Finding the thickness of a film with (0001) faces at which ZnSnO3 (R-3) has a given band gap

Exercise: at which thickness of a film with (0001) faces does the band gap of ZnSnO3 (R-3) reach 4.2 eV, within 0.1 eV? We answer this with calculations using HSE06@PBE in GPAW 26.7.0. The structures used here come from an earlier relaxation with r2SCAN. Calculations are available only at 4.7, 9.4, 14 and 18.7 Å.

First, a run at 14 Å. This gives 3.6 eV. The value is below the target. We do not yet know the direction. A second run at 9.4 Å gives 3.9 eV. The last step went the right way, but not far enough. So the next run is at 4.7 Å, further on. It gives 4.2 eV. This value is close enough to the target of 4.2 eV. The search stops here.